The transverse strain of Cu2O (Pn-3m) is to reach 1.232 %, within 0.100 %, by choice of the strain along [111] under uniaxial stress. Runs use rigid-ion Morse in LAMMPS. No settings other than -3, -1.5, +1.5 and +3 % are available for runs.

At -1.5 % the result is 0.597 %. So far the result is too low, and because a crystal that is stretched in one direction usually shrinks across it, the search moves to -3 %: 1.163 %. The result is within the tolerance, and the search stops.